We search 13 crystals of space group P3m1 for one with a density of 2.0 g/cm³, allowing 0.2 g/cm³ either way. Each candidate is calculated on its own, with PBE in VASP.

The mean atomic mass is already known for every candidate. Here it is:

| candidate | mean atomic mass (u) |
|---|---|
| Si5GeC6 | 24 |
| AlInSbN2 | 58 |
| Ga3As4Se | 73 |
| Li2AlO | 14 |
| HfSiF | 75 |
| ScInTeSe | 92 |
| CaGaSiH | 35 |
| Zn2BeO3 | 31 |
| Ca5SnN | 48 |
| MgBe2Te3 | 71 |
| AlIn2Sb3 | 104 |
| ZrHfSe3 | 101 |
| MgS | 28 |

To choose well, we use what earlier results show for crystals of space group P3m1, namely that a higher mean atomic mass mostly comes with a higher density.

The first candidate is CaGaSiH, which gives 3.3 g/cm³. That is too high, so next we try a crystal with a lower mean atomic mass: Li2AlO, whose mean atomic mass is 14 u. It gives 1.8 g/cm³. This crystal matches the target of 2.0 g/cm³, so we are done after two runs.